Screening of crystals that contain aluminium for a given band gap

Target: band gap of 1.01 eV (tolerance 0.07 eV). Candidates: 8 crystals that contain aluminium. Method: HSE06@PBE, GPAW, one candidate per run. Input structures: relaxed with PBEsol. The candidates and their known mean atomic mass:

```
candidate,structure,mean atomic mass (u)
Al2GaIn2Sb5,Imm2,96.21
Al2GaInN4,P1,36.82
Al3GaB2As6,P31m,51.82
AlGaAg2S4,I-4,55.09
Al2GaIn2As5,Cm,72.79
Cs2NaAlH6,Fm-3m,32.18
AlGaSbP,Pmm2,62.36
Al2Ga2AsP3,Pm,45.16
```

Trend used for selection, valid for crystals that contain aluminium: a higher mean atomic mass usually goes with a smaller band gap, according to earlier results.

The search starts with Al2GaIn2As5, which gives 1.29 eV.

The result exceeds the target. The next choice, Al2GaIn2Sb5, has a higher mean atomic mass of 96.21 u and gives 1.00 eV.

Search complete: this crystal meets 1.01 eV.